## Selecting from films with (101) faces that contain phosphorus by density of states near the Fermi level

The target is a density of states near the Fermi level of 0.4 states/eV per atom within 0.1 states/eV per atom. Candidates are 10 films with (101) faces that contain phosphorus, calculated successively with PBEsol in VASP.

Each candidate's mean nearest-neighbour distance, taken from earlier calculations, is listed in the table.

```
candidate      crystal structure                    film  mean nearest-neighbour distance (Å)
LaCo2P2(101)              I4/mmm                   7.1 Å                                 2.31
LaFe2PN(101)                   –   7 Å, N at the surface                                 2.07
LaFe2BiP(101)                  –  7 Å, Bi at the surface                                 2.42
BaCu2AsP(101)                  –   8 Å, P at the surface                                 2.48
Co10B3P2(101)                  –   8 Å, P at the surface                                 2.07
BaMn2P2(101)              I4/mmm                   7.2 Å                                 2.42
CsMn2P2(101)              I4/mmm                  10.9 Å                                 2.47
BaIr2P2(101)              I4/mmm                  11.3 Å                                 2.49
SrCo2P2(101)              I4/mmm                  10.6 Å                                 2.33
CaCo2AsP(101)                  –   7 Å, P at the surface                                 2.32
```

For films with (101) faces that contain phosphorus, earlier results link a larger mean nearest-neighbour distance mostly to a lower density of states near the Fermi level. This guides the selection.

For LaFe2PN(101), the first candidate, the density of states near the Fermi level is 0.9 states/eV per atom.

The result exceeds the target. Next is CsMn2P2(101), with a larger mean nearest-neighbour distance of 2.47 Å, which yields 0.6 states/eV per atom.

Since the value lies above the target, we turn to BaIr2P2(101), whose mean nearest-neighbour distance is larger at 2.49 Å. It gives 0.4 states/eV per atom.

The search stops here: this is the crystal sought.